For WMo3Se5S3 (P3m1), the goal is a volume per atom of 19.759 Å³ within 0.090 Å³, and PBE+D3(BJ) calculations in VASP 6.6.1 are used to find the biaxial strain in the (0001) plane that achieves it. Runs were possible at -3, -1.5, 0, +1.5 and +3 % and at no other settings, which limits the question to these points.

The first run, at 0 %, gives 18.787 Å³.

The value so far was too low. Because stretching a crystal usually gives it more volume, the next run used +3 %, which gave 19.725 Å³. This meets the target of 19.759 Å³ within the tolerance, and the search stops.